Using CP2K with PBE, we go through 10 crystals of space group Cm that contain oxygen, one at a time, to find a density of 7.93 g/cm³ within 0.10 g/cm³.

Below, each candidate is listed with its mean atomic mass, which we already know.

| candidate | mean atomic mass (u) |
|---|---|
| MgZnCdO3 | 42 |
| Mg2Zn3CdO6 | 38 |
| Al2SiGeO7 | 24 |
| Ga2SiGeO7 | 32 |
| In2SiGeO7 | 40 |
| Sc2SiGeO7 | 28 |
| LaYTa2O8 | 60 |
| HfSi2Ge4SnO16 | 37 |
| ZrTa2HgO8 | 65 |
| CdSiO3 | 38 |

Earlier results for crystals of space group Cm that contain oxygen show that those with a higher mean atomic mass mostly have a higher density. We use this to guide the choice.

We start with LaYTa2O8, whose density comes out as 6.17 g/cm³. We need to go up, so we try a higher mean atomic mass: ZrTa2HgO8 at 65 u, which gives 7.94 g/cm³. This is close enough, so the search ends with this crystal after two runs.